The task was to find a crystal with a volume per atom of 23.5 Å³, within 0.8 Å³, among 12 crystals of three elements. Calculations used PET-MAD-S 1.6+D3(BJ) in UPET, one crystal after another.

Each candidate came with a known mean atomic mass, shown below.

\begin{tabular}{lr}
\hline
candidate & mean atomic mass (u) \\
\hline
Cs2TeCl6 (Fm-3m) & 67.35 \\
CdHgS2 (Pmn2\_1) & 94.28 \\
Ag5Cl4F (I4/mmm) & 70.01 \\
Ga8Se5S3 (P3m1) & 65.55 \\
ScAlN2 (I-42d) & 24.99 \\
LiBrF (I4/mmm) & 35.28 \\
Mo4Se3S5 (P3m1) & 65.08 \\
AlBN2 (Cm) & 16.45 \\
Rb2PtI6 (Fm-3m) & 125.27 \\
WMoO4 (P-3m1) & 57.30 \\
MgCd2O3 (P3m1) & 49.52 \\
Zn2GeSe4 (I-42m) & 74.18 \\
\hline
\end{tabular}

We relied on a trend seen in crystals of three elements. Where the mean atomic mass was higher, the volume per atom was mostly larger too. The next candidate was picked on that basis.

The first candidate was CdHgS2. Its volume per atom came out as 25.4 Å³. Above the target. A crystal with a lower mean atomic mass was needed. We took Zn2GeSe4 (74.18 u), which gave 24.0 Å³. That result lay within the tolerance. This was the crystal looked for, found after two runs.